To find which of 13 crystals that contain gallium reaches a band gap of 2.6 eV to within 0.1 eV, candidates were calculated in turn using AM05 as implemented in Quantum ESPRESSO 7.5.

The candidates and their volume per atom, as known from earlier calculations, are set out below.

| candidate | volume per atom (Å³) |
|---|---|
| GaInSb2 (P-4m2) | 31.7 |
| GaAlN2 (R3m) | 11.0 |
| GaAlSb2 (P-4m2) | 29.0 |
| GaP (wurtzite) | 20.1 |
| GaInN2 (P-4m2) | 13.3 |
| GaP (zinc blende) | 20.3 |
| AlGaInSb3 (P3m1) | 30.9 |
| GaAlSb2 (R3m) | 29.0 |
| Ga4SbAsP2 (P-42m) | 22.8 |
| GaInAs2 (P-4m2) | 25.5 |
| Ga2PN (P3m1) | 15.6 |
| GaInP2 (P-4m2) | 22.7 |
| AlGaIn2O6 (P-6m2) | 11.3 |

The choice was guided by earlier results for crystals that contain gallium, in which a larger volume per atom usually accompanied a smaller band gap.

The search begins with GaInN2, which gives 0.3 eV. As the value is below the target, GaAlN2 is chosen next for its smaller volume per atom of 11.0 Å³, and it gives 2.6 eV. Its result meets the target of 2.6 eV within the tolerance, which identifies it as the crystal sought.